This search uses PET-OMat-S in UPET to find out at which pressure the minimum optical phonon frequency of Co3IrSi3Ge (R3) comes to 119.53 cm⁻¹, within 1.00 cm⁻¹. For this, the options are 0, 2.5, 5 and 7.5 GPa, with nothing outside that list.

At 0 GPa, the first result is 106.46 cm⁻¹.

Run one used an extreme setting, and its value was too low. That leaves settings on one side only, and 5 GPa comes next, giving 119.51 cm⁻¹. This is close enough to 119.53 cm⁻¹, and the search ends.